Among 9 crystals of three elements, a crystal with a mean nearest-neighbour distance of 2.75 Å, within 0.03 Å, was sought. Candidates were calculated one after another with PBE+U in VASP. The table below gave the known mean atomic mass of each candidate.

```
candidate  structure  mean atomic mass (u)
ZrTiO4         I-4m2                 33.85
SrPd2As2      P4/mmm                 90.06
FeSbO3           R3c                 45.12
Ti4TeO3        P-6m2                 45.88
TiSiO4        Pmn2_1                 23.32
CoAgO2      P6_3/mmc                 49.70
BaPd2As2      P4/mmm                100.00
ScCrO3           R3c                 28.99
ZrZnO3           R3c                 40.92
```

The choice of candidates followed earlier results for crystals of three elements, in which a higher mean atomic mass mostly came with a larger mean nearest-neighbour distance.

The search started with FeSbO3, for which the result was 1.97 Å.

A result that low called for a higher mean atomic mass. The next candidate, BaPd2As2, with a mean atomic mass of 100.00 u, gave 2.76 Å.

This crystal was the one sought, and no further candidates were examined.